Which strain along [0001] under uniaxial stress brings the transverse strain of Cr3Mo3Si2 (R32) to 0.6 %, give or take 0.1 %? The calculations below, done with CHGNet 0.3.0 in the chgnet package, settle it. Keep in mind that calculations could only be done for -3, -1.5, +1.5 and +3 %.

At +3 %, the first calculation comes out at -1.1 %.

Here the physics helps: a crystal that is stretched in one direction usually shrinks across it. With the current value too low, the search moves to -1.5 %, giving 0.6 %. That is within tolerance of the target, so the search stops here.